### Progress on screening crystals of space group P4/mmm by Debye temperature

The aim here is to find, among 15 crystals of space group P4/mmm, one with a Debye temperature of 205.65 K to within 20.00 K. Each candidate gets its own PBEsol calculation in VASP, one after the other.

Here is the mean nearest-neighbour distance of every candidate, as found in earlier calculations.

```
candidate  mean nearest-neighbour distance (Å)
Mg5HgO6                                   2.09
NbAl3Ni2                                  2.53
ScTiRu2                                   2.69
Sr2HfTaO6                                 2.19
CaPbTe2                                   3.19
Al3NiAg2                                  2.62
WMoSi2Ge2                                 2.62
SrCaTi2O6                                 2.09
Sr2SeO                                    2.90
Hf2AlCu                                   2.82
K2HCl                                     3.03
NaPb                                      3.33
Rb2Zr2O5                                  2.23
InPt2Ir                                   2.78
K2PdF4                                    2.19
```

Among crystals of space group P4/mmm, a larger mean nearest-neighbour distance has mostly gone with a lower Debye temperature in earlier results, so that is our guide here.

1. The search opens with Hf2AlCu. Its Debye temperature is 293.44 K.
2. That is too high, so we moved to a crystal with a larger mean nearest-neighbour distance: K2HCl, at 3.03 Å. It gives 266.80 K.
3. Too high. Going to a larger mean nearest-neighbour distance, we tried CaPbTe2 (3.19 Å) and got 199.06 K.

With that, we have found the crystal we wanted, and no further candidates need checking.